The question: at which thickness of a film with (11-20) faces does the mean nearest-neighbour distance of MoSiC2 (P3m1) reach 1.8833 Å, within 0.0020 Å? Calculations with PBE in the unnamed plane-wave code answer it. Runs are available only at 4.7, 6.2, 7.8 and 9.4 Å.

First run: at 9.4 Å, the result is 1.9012 Å. The search starts at the edge of the range of settings. That first value is already too high. So every remaining candidate lies on one side. Next comes 6.2 Å. The result is 1.8830 Å. The result is close enough to 1.8833 Å. The search is complete after two runs.